Which of 10 antimony-doped crystals reaches a substitution energy of 1.716 eV, within 0.040 eV? To answer this, I computed the substitution energy of one candidate at a time with PET-OMat-S in UPET.

From earlier calculations, I compiled the change in volume per atom of all candidates, as listed below.

| candidate | crystal structure | defect | change in volume (%) |
|---|---|---|---|
| SiGe4SnN8 | C2/m | Sb-doped, cell of 28 atoms | 2.7 |
| CdSnPb4Te6 | P-3m1 | Sb-doped, cell of 36 atoms | 0.4 |
| Si3Ge | Pmc2_1 | Sb-doped, cell of 32 atoms | 1.5 |
| MnCd3Te4 | Pmm2 | Sb-doped, cell of 32 atoms | −0.3 |
| Hf3Sn3N8 | R-3m | Sb-doped, cell of 28 atoms | 0.1 |
| Si5Ge | C2/m | Sb-doped, cell of 24 atoms | 1.8 |
| LiGaSe2 | Pna2_1 | Sb-doped, cell of 32 atoms | 1.9 |
| Si3Ge5Sn3C | P3m1 | Sb-doped, cell of 36 atoms | 1.8 |
| GeSnTeS | R3m | Sb-doped, cell of 28 atoms | −0.7 |
| Ag4SnBi | F-43m | Sb-doped, cell of 24 atoms | −0.6 |

Earlier results for antimony-doped crystals show that those with a larger change in volume per atom mostly have a higher substitution energy. I used this trend to guide the choice of candidates.

The search opened with Sb-doped GeSnTeS, which yielded 0.676 eV.

With the result too low, I selected Sb-doped Si3Ge, which has a larger change in volume per atom of 1.5 %. It yielded 0.787 eV.

That is too low. Moving to a larger change in volume per atom, I calculated Sb-doped SiGe4SnN8, whose change in volume per atom is 2.7 %, and found 1.738 eV.

I find that Sb-doped SiGe4SnN8 satisfies the target with 1.738 eV, reached after three runs in total.